Which of 14 films with (110) faces has an ionisation energy within 0.1 eV of 8.1 eV? Candidates are calculated one by one with PBE in VASP.

The following values of the mean nearest-neighbour distance come from earlier calculations on the candidates.

```
candidate       crystal structure                    film  mean nearest-neighbour distance (Å)
Sb4Te3Se3(110)               C2/m                   3.5 Å                                2.730
ZnTe(110)             zinc blende                   4.4 Å                                2.595
TiPtGe(110)          half-Heusler                   4.2 Å                                2.481
SiO2(110)                   I-42d                   7.1 Å                                1.589
NaBr(110)               rock salt                   6.4 Å                                2.954
AgPS3(110)                   C2/m                  11.3 Å                                2.138
Zn2TeSe(110)                    –  9 Å, Se at the surface                                2.512
CsI(110)                rock salt                   8.3 Å                                3.859
HfReTe2S2(110)               Imm2                   5.3 Å                                2.500
K4Na2Te3(110)                   –   8 Å, K at the surface                                3.223
Ga5Sb3P2(110)                   –  11 Å, P at the surface                                2.533
BaTe(110)               rock salt                   7.5 Å                                3.484
In2SbAs(110)                    –  9 Å, As at the surface                                2.743
LiCl(110)               rock salt                  14.6 Å                                2.452
```

The candidates are films with (110) faces. For such films with (110) faces, earlier results link a larger mean nearest-neighbour distance with a lower ionisation energy in most cases. The choice relies on this link. The search starts with HfReTe2S2(110), which gives 5.1 eV. The result is too low, so the next candidate has a smaller mean nearest-neighbour distance: SiO2(110), at 1.589 Å. It gives 8.1 eV. This crystal is the one that was looked for, and the search ends here.